Target mean nearest-neighbour distance of Mo3P (I-42m): scan over strain along [001] under uniaxial stress

The question was at which strain along [001] under uniaxial stress the mean nearest-neighbour distance of Mo3P (I-42m) would come to 2.4714 Å, with a tolerance of 0.0005 Å. Calculations with PET-OMat-S in UPET were used to answer it. Runs could be carried out only at -2.25, -1.5, -0.75 and 0 %.

The search began with a run at -2.25 % and a result of 2.4616 Å.
So far the value had been too low. It is established that stretching a crystal usually moves its atoms apart, so -0.75 % was chosen for the next run, and it gave 2.4681 Å.
A linear estimate from the last two runs put the target at about +0.01 %, so we ran at 0 %, the closest setting available. It gave 2.4712 Å.
That result was close enough to 2.4714 Å, so the search stopped after three runs.